Screening crystals of space group Cm that contain sulfur for a wanted value of the Young's modulus

Out of 11 crystals of space group Cm that contain sulfur we seek one whose Young's modulus is 46 GPa to within 1 GPa, computing the Young's modulus for one candidate at a time with PET-MAD-S 1.6 in UPET. The mean nearest-neighbour distance of each candidate is known from earlier calculations and is listed in the table below.

| candidate | mean nearest-neighbour distance (Å) |
|---|---|
| Zn2AlAgSe3S | 2.3713 |
| Hg4TeS3 | 2.5907 |
| Cs6ZnSnS6 | 2.8049 |
| Ge2Sn2Te3S | 2.7984 |
| Zn2Cd3Se2S3 | 2.4444 |
| Zn4TeS3 | 2.3784 |
| Cd4TeS3 | 2.5829 |
| TiCu4GeS6 | 2.2580 |
| Hg4Te2SeS | 2.6680 |
| Mg5Cd5Se8S2 | 2.5634 |
| MgZn4Cd3Se3S5 | 2.4154 |

A guide for the search comes from earlier results for crystals of space group Cm that contain sulfur. Within this group, a larger mean nearest-neighbour distance mostly goes with a lower Young's modulus. Candidate 1 is Cd4TeS3, giving 40 GPa. The value is too low, so the search turns to a smaller mean nearest-neighbour distance: Zn2Cd3Se2S3, at 2.4444 Å, gives 57 GPa. The straight line through the two latest results reaches the target at a mean nearest-neighbour distance near 2.5340 Å, so Mg5Cd5Se8S2, at 2.5634 Å the nearest remaining choice, is calculated next. It gives 46 GPa. This crystal is the one that was looked for, so the search ends here.